This section looks for a crystal among 10 crystals that contain silicon whose band gap is 4.58 eV, within 0.10 eV. Candidates are calculated one after another with PBE+D3(BJ) in SIESTA. The geometries come from an earlier relaxation with PBEsol.

The following table lists the known mean atomic mass of each candidate.

```
candidate	structure	mean atomic mass (u)
Si3N4	P31c	20.04
SrGaSiH	P3m1	46.61
Si3N4	Fd-3m	20.04
MgZnSi2O6	C2/c	24.18
Si5GeN8	Pm	23.22
SiGeN2O	P2_1	28.95
ZnSiO3	Ibam	28.29
SiGe5N8	R-3m	35.95
MgZnSi2O6	R3	24.18
SiGeSnN4	P2_1/m	39.35
```

Among crystals that contain silicon, a higher mean atomic mass has mostly gone with a smaller band gap in earlier results, and the search uses this as a guide.

A first calculation for SiGeSnN4 yields a band gap of 1.85 eV. With the result too low, Si5GeN8 follows, having a lower mean atomic mass of 23.22 u. It gives 4.04 eV. The result falls short of the target. Moving to a lower mean atomic mass, the next candidate is Si3N4 (P31c) (20.04 u), which gives 4.58 eV. This crystal is the one that was looked for, found after three runs.